# Which of the films with (100) faces has the work function we want

I used PBEsol in VASP 6.6.1 to find which of 13 films with (100) faces reaches a work function of 4.00 eV. The tolerance was 0.04 eV, and each run covered one candidate.

Earlier calculations give the mean nearest-neighbour distance of each candidate. Here they are:

| candidate | crystal structure | film | mean nearest-neighbour distance (Å) |
|---|---|---|---|
| TiNiSiGe(100) | Pmn2_1 | 5.8 Å | 2.421 |
| CoNiSi4(100) | – | 8 Å, Co at the surface | 2.294 |
| AlSb(100) | I-4m2 | 21.7 Å | 2.809 |
| NbVN2(100) | Imm2 | 8.5 Å | 2.052 |
| AgIrGe2(100) | Pmn2_1 | 7.4 Å | 2.455 |
| CoW2B2(100) | Immm | 7.9 Å | 2.055 |
| NiAs2(100) | Pnnm | 9.3 Å | 2.280 |
| Ni3Cu4(100) | C2/m | 8.2 Å | 2.422 |
| In(100) | I4/mmm | 13.4 Å | 3.231 |
| LaIrSi3(100) | I4mm | 4.3 Å | 2.524 |
| Li3AlGa2O6(100) | C2/m | 8.4 Å | 1.854 |
| IrSi(100) | Pnma | 8.3 Å | 2.382 |
| HfTiNi2Si4(100) | – | 8 Å, Hf at the surface | 2.391 |

I went by a trend seen in earlier results for films with (100) faces. Those with a larger mean nearest-neighbour distance mostly have a smaller work function.

1. The search began with HfTiNi2Si4(100). That gives 4.11 eV.
2. Too high, so I picked AgIrGe2(100), whose mean nearest-neighbour distance is larger at 2.455 Å. Its result is 4.33 eV.
3. With AgIrGe2(100), the rule of thumb failed. Other factors besides mean nearest-neighbour distance matter here. We need a larger mean nearest-neighbour distance and take AlSb(100), with 2.809 Å. It returns 4.23 eV.
4. The value is too high. Next came In(100), with a larger mean nearest-neighbour distance of 3.231 Å. That gives 3.99 eV.

That settles it, after four runs in total.